## Selection by effective hole mass within crystals that contain magnesium

This section reports on a search among 8 crystals that contain magnesium for one with an effective hole mass of 0.719 mₑ, with a tolerance of 0.030 mₑ. Each candidate is calculated in turn with PBEsol in FLEUR MaX-R8.1. The minimum direct gap of each candidate is known from earlier calculations and is listed below.

| candidate | structure | minimum direct gap (eV) |
|---|---|---|
| BaSrMgTeO6 | F-43m | 2.3 |
| Mg4CdSnO6 | P-3m1 | 1.2 |
| MgHgS2 | P-4m2 | 1.1 |
| Mg4TeSe3 | P3m1 | 1.6 |
| SrMg2N2 | P-3m1 | 1.8 |
| MgPbS2 | Pmmn | 1.4 |
| MgCdTe2 | P3m1 | 1.3 |
| Mg2SnSe3 | Immm | 0.9 |

For crystals that contain magnesium, a larger minimum direct gap has mostly been accompanied by a larger effective hole mass in earlier results. This relation is used to direct the search.

1. The search started from BaSrMgTeO6, for which the calculated effective hole mass is 1.127 mₑ.
2. Since the value exceeds the target, the next candidate was chosen with a smaller minimum direct gap. This is MgCdTe2, at 1.3 eV, and the result was 0.297 mₑ.
3. A straight line through the last two results places the target at a minimum direct gap of about 1.8 eV. Of the remaining candidates, SrMg2N2 comes nearest, at 1.8 eV, and it gave 0.484 mₑ.

The search has concluded without a match. On the basis of the results so far and the rule that guided the search, the wanted crystal should have a minimum direct gap between 1.8 eV and 2.3 eV, but none of the untried candidates falls in that interval. The closest result was that of SrMg2N2, at 0.484 mₑ.